Goal: find the biaxial strain in the (001) plane at which the density of NiSi2 (I4/mcm) equals 5.224 g/cm³ to within 0.009 g/cm³. Method: PBEsol calculations in the unnamed plane-wave code. Runs can be done at 0, +0.8, +1.6 and +2.4 %, and at no other setting.

At +1.6 %, the first run gives 5.102 g/cm³.

The next run uses 0 % and gives 5.221 g/cm³. This choice follows from two facts: the value so far is too low, and stretching a crystal usually lowers its density. This lies within the tolerance around the target, and the search is complete after two runs.